# Finding a wanted entropy at 298 K among crystals of space group Pnma

Which of 10 crystals of space group Pnma has an entropy at 298 K of 37 J/(K·mol of atoms), within 1 J/(K·mol of atoms)? Each candidate is calculated in turn. The calculations use PET-OMAD-S in UPET. For each candidate, the volume per atom is known from previous calculations. The table collects these values.

```
candidate,volume per atom (Å³)
Ba2Si,36.195
PbCl2,25.641
ZrMoSi,16.494
BaH2,17.662
SrH2,14.246
LuPtSi,17.461
TiCoSi,12.629
TiCu,13.792
MoP,14.171
CaH2,11.385
```

Earlier results cover crystals of space group Pnma. In them, a higher entropy at 298 K usually accompanies a larger volume per atom. That trend guides which candidate comes next. The first candidate is MoP. Its entropy at 298 K comes out at 22 J/(K·mol of atoms). This lies below the target. The search moves to a larger volume per atom. The candidate is PbCl2 (25.641 Å³), and it gives 45 J/(K·mol of atoms). Too high. The next pick is LuPtSi, whose volume per atom is smaller, at 17.461 Å³. The result is 37 J/(K·mol of atoms). This is the crystal sought. The search is complete.